The question is which of 10 films that contain vanadium has a density of states near the Fermi level of 0.540 states/eV per atom, within 0.020 states/eV per atom. The density of states near the Fermi level is calculated with PBEsol in VASP 6.6.1, one candidate at a time. For each candidate, the mean nearest-neighbour distance had already been calculated. These values are as follows.

| candidate | crystal structure | film | mean nearest-neighbour distance (Å) |
|---|---|---|---|
| V2Te2S(11-20) | P-6m2 | 7.5 Å | 2.41 |
| TiVCN(11-20) | R3m | 8.8 Å | 1.99 |
| ZrVNi4(100) | C2/m | 7.8 Å | 2.46 |
| TiV2W(110) | Heusler | 6.5 Å | 2.57 |
| ZrVWC2(11-20) | R3m | 4.6 Å | 2.03 |
| VPtSi(110) | half-Heusler | 8.1 Å | 2.44 |
| VGaSb(0001) | P3_112 | 11.6 Å | 2.66 |
| Hf2VCN2(010) | Imm2 | 6.6 Å | 2.12 |
| TaVN2(100) | Imm2 | 8.5 Å | 2.05 |
| TaVN(100) | P4/nmm | 7.6 Å | 2.04 |

Among films that contain vanadium, a larger mean nearest-neighbour distance has in earlier results mostly gone with a higher density of states near the Fermi level, which served as a guide in choosing the next candidate.

The initial candidate, Hf2VCN2(010), has a calculated density of states near the Fermi level of 0.310 states/eV per atom. This is too low, so a crystal with a larger mean nearest-neighbour distance is taken next: V2Te2S(11-20), with a mean nearest-neighbour distance of 2.41 Å. It gives 0.526 states/eV per atom. Its result meets the target of 0.540 states/eV per atom within the tolerance, which identifies it as the crystal sought.